## Search among crystals that contain carbon by minimum direct gap

This section searches 12 crystals that contain carbon for one with a minimum direct gap of 3.417 eV, within 0.100 eV, calculating one candidate at a time with PBE in VASP. Already available for all candidates is the mean atomic mass, listed here.

| candidate | structure | mean atomic mass (u) |
|---|---|---|
| Sr2P2CCl2 | C2/m | 45.7 |
| K2CO3 | P6_3/mmc | 23.0 |
| SiC3 | P6_3mc | 16.0 |
| HfSnC2 | Cm | 80.3 |
| Si5PbC6 | P31m | 35.0 |
| Ge3C5 | P-43m | 34.7 |
| ZrSi3C4 | P3m1 | 27.9 |
| NaCNO | R3m | 16.3 |
| ScZnInC2 | P-4m2 | 49.8 |
| SiC2 | Imm2 | 17.4 |
| Si3CO8 | Fmm2 | 18.7 |
| MgHgC2O6 | R-3 | 34.5 |

For crystals that contain carbon, earlier results point to a trend: a higher mean atomic mass mostly comes with a smaller minimum direct gap. The choice of candidates follows it.

Starting with ScZnInC2, the calculation gives 0.300 eV.

This is too low, so a crystal with a lower mean atomic mass comes next: SiC3, whose mean atomic mass is 16.0 u. It gives 3.409 eV.

This is the crystal that was looked for, and the search ends here.